The task was to identify, among 9 crystals that contain molybdenum, a crystal with a Young's modulus of 529.18 GPa ± 8.00 GPa. I calculated candidates one by one using PBEsol in the unnamed plane-wave code. I start from the formation energy of the candidates, which earlier calculations have already determined. The values are listed below.

\begin{tabular}{lrr}
\hline
candidate & structure & formation energy (eV/atom) \\
\hline
AlRhRuMo & P4mm & -0.47 \\
NbMoSi4 & C2/m & -0.58 \\
Nb4MoCN4 & P3m1 & -0.98 \\
CoMoSi4 & Cmmm & -0.28 \\
Ta2MoC3 & P-3m1 & -0.42 \\
RhIrWMo & Pmmm & -0.26 \\
TaW2Mo & Heusler & -0.08 \\
Ta3Mo3CN5 & P2 & -0.87 \\
VMoSi4 & Cmme & -0.57 \\
\hline
\end{tabular}

For crystals that contain molybdenum, earlier results show that a higher formation energy mostly goes with a lower Young's modulus, and I choose the next candidate on that basis. Starting candidate: CoMoSi4, result 210.75 GPa. Since the value falls short of the target, I took Nb4MoCN4, whose formation energy is lower at -0.98 eV/atom. The result was 528.29 GPa. That matches the target of 529.18 GPa within the tolerance, so this is the crystal I was after.